Searching crystals that contain gallium for a wanted band gap

I am looking for a crystal among 15 crystals that contain gallium whose band gap is 3.97 eV, within 0.10 eV. Each candidate is calculated in turn with HSE06 in VASP 6.6.1. All structures had first been relaxed using PBEsol.

Here is the mean atomic mass of each candidate, known beforehand.

| candidate | structure | mean atomic mass (u) |
|---|---|---|
| GaInB2N4 | I-4 | 32.8 |
| Al3Ga3Sb2As2P2 | Pc | 62.1 |
| GaIn3Cu4O8 | P2/m | 49.8 |
| Al3GaBi2SbP | Cm | 90.2 |
| AlGaIn2As4 | Pm | 78.3 |
| LiGaSe2 | P-4m2 | 58.7 |
| Ga3InN4 | P3m1 | 47.5 |
| VGaS4 | Cmcm | 41.5 |
| Ga2InN3 | P-3m1 | 49.4 |
| Al2Ga2As3P | Amm2 | 56.1 |
| GaIn3P4 | Pmm2 | 67.3 |
| AlGa2N3 | P6_3mc | 34.7 |
| Al3Ga3Sb2As2P2 | Pm | 62.1 |
| YGaN2 | P-3m1 | 46.7 |
| Al3Ga2Sb5 | C2 | 82.9 |

Earlier results for crystals that contain gallium show that those with a higher mean atomic mass mostly have a smaller band gap. This guides the choice of the next candidate.

I start with AlGaIn2As4, which gives 1.14 eV.

The result is below the target. I turn to a crystal with a lower mean atomic mass, GaInB2N4 (32.8 u), which gives 3.95 eV.

The search is complete after two runs, since this crystal is the one that was looked for.